A search over elemental crystals for a given elastic constant C11

Calculations with MACE-MPA-0 in MACE are used to identify which of 10 elemental crystals has an elastic constant C11 of 124.14 GPa, to within 10.00 GPa. They are done one candidate at a time.

For each candidate, the volume per atom has already been calculated. These values are collected in the following table.

```
candidate	volume per atom (Å³)
Pb (fcc)	31.3
Sb (R-3m)	32.4
Si (diamond)	20.4
Ta (bcc)	18.3
Ti (bcc)	17.0
Pt (fcc)	15.7
Be (hcp)	7.8
Ni (fcc)	10.9
Fe (bcc)	11.9
Li (fcc)	20.0
```

In earlier results for elemental crystals, the volume per atom and the elastic constant C11 mostly move in opposite directions: a larger volume per atom goes with a lower elastic constant C11. This is used to select the next candidate.

The calculation for Sb, the first candidate, yields 71.28 GPa.

Since the value lies below the target, Pb follows, with its smaller volume per atom of 31.3 Å³. It yields 48.93 GPa.

This departs from the rule of thumb: Pb lies further from the target. The volume per atom is thus not the only factor, and the search proceeds. Since the value lies below the target, Si follows, with its smaller volume per atom of 20.4 Å³. It yields 127.34 GPa.

The result falls within the tolerance, and the search among the crystals stops here after three runs.